Here we search 10 crystals that contain tantalum for one with a minimum direct gap of 4.15 eV, accepting a deviation of 0.10 eV. The calculations, made one candidate at a time, use PBEsol in ABINIT 10.8.3. For each candidate, the formation energy is known from earlier calculations and is shown below.

\begin{tabular}{lrr}
\hline
candidate & structure & formation energy (eV/atom) \\
\hline
TaAlO4 & Cmmm & -2.9754 \\
LiTaNbAgO6 & R3 & -2.3027 \\
Ca2YTaF12 & C222 & -3.7126 \\
NaTa2AgO6 & Amm2 & -2.3618 \\
Y3TaO7 & Cmcm & -3.5050 \\
TaAlO4 & C2/m & -3.0250 \\
Ca2TaGaO6 & I4/m & -2.8465 \\
LiTaO3 & R-3 & -2.7417 \\
NaTaO3 & Pnma & -2.7253 \\
TaSbO5 & Pmma & -2.0435 \\
\hline
\end{tabular}

It helps to know a trend seen in earlier results for crystals that contain tantalum: a higher formation energy usually comes with a smaller minimum direct gap. We rely on this trend when picking candidates.

Our starting candidate is NaTaO3, whose minimum direct gap is found to be 2.72 eV. The result falls short of the target. Following the rule of thumb, we move to a lower formation energy and calculate Y3TaO7, whose formation energy is -3.5050 eV/atom. The result is 3.56 eV. This is too low, so we next choose a crystal with a lower formation energy: Ca2YTaF12, whose formation energy is -3.7126 eV/atom. It gives 4.55 eV. After three runs, the search can be brought to a close. The results so far, read together with the guiding rule, place the formation energy of the wanted crystal between -3.7126 eV/atom and -3.5050 eV/atom. None of the candidates not yet tried lies in this interval. The nearest value obtained was that of Ca2YTaF12, at 4.55 eV.